# Searching crystals that contain cadmium for a target elastic constant C13

We ask which of 16 crystals that contain cadmium has an elastic constant C13 of 44 GPa, within 3 GPa. We compute the elastic constant C13 for one candidate at a time with PET-OMat-S in UPET.

The following table lists the volume per atom of every candidate from earlier calculations.

| candidate | volume per atom (Å³) |
|---|---|
| Mg4Cd4Te7Se (P3m1) | 34.53 |
| Cd3HgSeS3 (P3m1) | 27.28 |
| HfCdN2 (I4_1/amd) | 12.91 |
| ZnCd7Se8 (P3m1) | 29.12 |
| CdNi2Au2Ge (P-6m2) | 15.51 |
| Cd3CoCu3Ag (P4mm) | 15.71 |
| CdZnS2 (P3m1) | 23.11 |
| Al4CdPt (R-3m) | 19.25 |
| CaZnCd2O4 (P3m1) | 16.13 |
| Be3Cd2TeS4 (R3m) | 20.06 |
| MgZnCd2S4 (P3m1) | 23.88 |
| Na5Cd2As3 (I4/mmm) | 24.41 |
| Cd2Fe3Ni3C2 (P4mm) | 11.53 |
| Cd3CoNi3Ag (P4mm) | 15.34 |
| MnZn3Cd2O6 (P3m1) | 14.18 |
| Mg4CdSnO6 (P-3m1) | 11.34 |

Previous results on crystals that contain cadmium indicate that the elastic constant C13 is mostly lower where the volume per atom is larger. The search relies on this trend.

CdZnS2 is calculated first. The result is 39 GPa. Since the value is below the target, we try Be3Cd2TeS4, with a smaller volume per atom of 20.06 Å³. This gives 45 GPa. This crystal is therefore the one sought, and the search ends.